This section looks for the biaxial strain in the (001) plane at which the mean nearest-neighbour distance of CdS (rock salt) comes to 2.646 Å (to within 0.004 Å). The calculations use PBEsol in SIESTA. Runs are possible at 0, +1.5, +3 and +4.5 % and at no other settings.

The first run, at 0 %, gives 2.708 Å. With the first setting already at the limit of the range and its result too high, every remaining candidate lies on one side. Next in line is +1.5 %, with a result of 2.683 Å. Moving in the same direction, since the last step did not go far enough, we try +3 % and obtain 2.659 Å. From the last two runs, a linear estimate places the target near +3.8 %. The run at +4.5 %, the nearest available, yields 2.637 Å. No available setting meets the tolerance. The neighbouring settings +3 % and +4.5 % give results on either side of 2.646 Å, and the closest is +4.5 %, at 2.637 Å. Interpolating linearly between them, the target would be reached at roughly +3.9 %.